Search among crystals of space group I-42m that contain sulfur by formation energy

Which of 12 crystals of space group I-42m that contain sulfur has a formation energy of -0.8417 eV/atom, within 0.0400 eV/atom, is determined by calculating the formation energy for one candidate at a time with PBE in VASP. The table below lists the known mean atomic mass of each candidate.

| candidate | mean atomic mass (u) |
|---|---|
| NiCu2SnS4 | 54.09 |
| NaMn2InS4 | 46.99 |
| TiCu4S4 | 47.81 |
| HfAu4S4 | 121.62 |
| TiAu4S4 | 107.11 |
| Mg4TeSe2S | 51.85 |
| KAg2PS4 | 51.76 |
| Cu2HgSnS4 | 71.83 |
| BaZrAl2S6 | 47.49 |
| ZrAu4S4 | 111.93 |
| Li4TiS4 | 22.65 |
| NaAg2SbS4 | 61.09 |

Earlier results for crystals of space group I-42m that contain sulfur show that those with a higher mean atomic mass mostly have a higher formation energy. For crystals of space group I-42m that contain sulfur, this is used to guide the choice.

The search starts with TiAu4S4, which gives -0.2514 eV/atom. With the result too high, NiCu2SnS4 is calculated next, as its mean atomic mass of 54.09 u is lower. The value obtained is -0.3162 eV/atom. A lower mean atomic mass is sought because the last value is too high. The candidate Li4TiS4 (22.65 u) is taken and gives -1.3384 eV/atom. By linear estimate, the target corresponds to a mean atomic mass of about 37.93 u. The next candidate is therefore NaMn2InS4, whose mean atomic mass is 46.99 u. It gives -0.7344 eV/atom. From the results so far and the rule guiding the search, a mean atomic mass between 22.65 u and 46.99 u is indicated for the wanted crystal. No untried candidate falls in this range, and the search is ended after four runs. The closest result was obtained for NaMn2InS4, with -0.7344 eV/atom.